Suppose we need YPt3 (Cu3Au type) with a Fermi velocity of 4.104 ×10⁵ m/s, within 0.006 ×10⁵ m/s. Which biaxial strain in the (001) plane achieves this? Calculations with PBE in Elk will tell. All geometries come from an earlier relaxation with PBEsol. Calculations are available only at the following settings: -1, 0, +1 and +2 %.

We begin at 0 % and obtain 4.085 ×10⁵ m/s. So far the value is below the target. A second point at +2 % gives 3.980 ×10⁵ m/s. The value moved away from the target. Going to the other side, to −1 %, yields 4.101 ×10⁵ m/s. Here the result meets the target within the tolerance, and the search is complete after three runs.